### Screening crystals of space group I-4m2 for a set value of effective hole mass

The task is to find, among 11 crystals of space group I-4m2, one with an effective hole mass of 0.463 mₑ within 0.100 mₑ. The effective hole mass is calculated with r2SCAN in the unnamed code, candidate by candidate.

Earlier calculations have already provided the band gap of every candidate:

| candidate | band gap (eV) |
|---|---|
| Cd3Hg2SeS4 | 0.502 |
| AlGaSbP | 0.714 |
| La3Si2N3O4 | 1.441 |
| La3Ge2N3O4 | 0.930 |
| AlGa4Sb5 | 0.632 |
| GaIn2As2P | 0.510 |
| Th2SiGeO8 | 5.122 |
| Hf2SiGeO8 | 5.688 |
| Sc2AsPO8 | 5.037 |
| GaIn4As2P3 | 0.690 |
| ZrHfSi2O8 | 5.327 |

Earlier results for crystals of space group I-4m2 show that those with a larger band gap mostly have a larger effective hole mass. This guides the choice.

1. La3Ge2N3O4 comes first and gives 1.078 mₑ.
2. Above target. The next candidate, GaIn2As2P, has a smaller band gap of 0.510 eV and gives 0.093 mₑ.
3. A linear estimate from the last two results places the target near a band gap of 0.668 eV. The closest remaining candidate is GaIn4As2P3, at 0.690 eV, which gives 0.124 mₑ.
4. Since the value is too low, we pick AlGaSbP, whose band gap is larger at 0.714 eV. The result is 0.184 mₑ.

The search has ended without a match. The results so far and the search rule put the wanted band gap between 0.714 eV and 0.930 eV, but no untried candidate falls in that range. The closest result came from AlGaSbP, with 0.184 mₑ.